This section determines the biaxial strain in the (0001) plane at which LuB2 (P6/mmm) has a volume per atom of 10.947 Å³, to within 0.010 Å³, using r2SCAN calculations in GPAW 26.7.0. I could run the calculations only at the following settings: -1.5, -1, -0.5 and 0 %.

My first calculation was made at 0 % and gave 11.123 Å³.
It is known that stretching a crystal usually gives it more volume. Because the current value was too high, this pointed to −0.5 % as the next setting, and the run there gave 11.033 Å³.
From a straight line through the previous two runs, I estimated about −0.98 %. The nearest setting available was −1 %, where the value came out as 10.945 Å³.
This is within the tolerance, so the search ended there after three runs.